We ask at which pressure the density of Ga2B2PN3 (Pmm2) reaches 4.71 g/cm³, within 0.02 g/cm³. PBE+D3(BJ) calculations in VASP 6.6.1 answer this. Calculations are available only at 0, 2, 4, 6 and 8 GPa.

At 0 GPa, the result is 4.40 g/cm³. Because pressure raises the density, a result that is too low points to 2 GPa. That setting gives 4.52 g/cm³. A straight line through the last two runs reaches the target at about 5.2 GPa. The nearest available setting is 6 GPa. It gives 4.70 g/cm³. At 6 GPa, the result is 4.70 g/cm³. This is within the tolerance. The search needed three runs.